# How to set the biaxial strain in the (001) plane so that RuO2 (rutile) reaches a chosen minimum optical phonon frequency

To find the biaxial strain in the (001) plane that brings the minimum optical phonon frequency of RuO2 (rutile) to 168.71 cm⁻¹ (within 0.70 cm⁻¹), I ran a series of r2SCAN calculations with the unnamed code. The choice is limited to -2.25, -1.5, -0.75 and 0 %, so any answer has to be one of those.

A first calculation at 0 % comes out at 182.02 cm⁻¹. Too high on the first try, and that try was already at one end of the range. So the remaining candidates all lie on one side, and the next run uses -0.75 %, giving 178.19 cm⁻¹.

Drawing a straight line through the last two points puts the target near -2.61 %. The closest setting I can use is -2.25 %, and it gives 168.85 cm⁻¹. That meets the target within the tolerance, and the search ends here.